Question: at which strain along [11-20] under uniaxial stress does the mean nearest-neighbour distance of AlN (wurtzite) reach 1.889 Å, within 0.001 Å? Calculations with PBEsol in Quantum ESPRESSO are used to answer it. The settings at which a run can be performed are -2.25, -1.5, -0.75 and 0 %, and no intermediate values are available.

Run 1 is made at -2.25 %. Result: 1.881 Å. With the result too low, the search turns to the side indicated by physics: stretching a crystal usually moves its atoms apart. Accordingly, -1.5 % is run next and returns 1.885 Å.

A straight line through the last two runs reaches the target at about -0.75 %. The nearest available setting is -0.75 %, which gives 1.889 Å. The target is met at -0.75 %, with 1.889 Å, after three runs.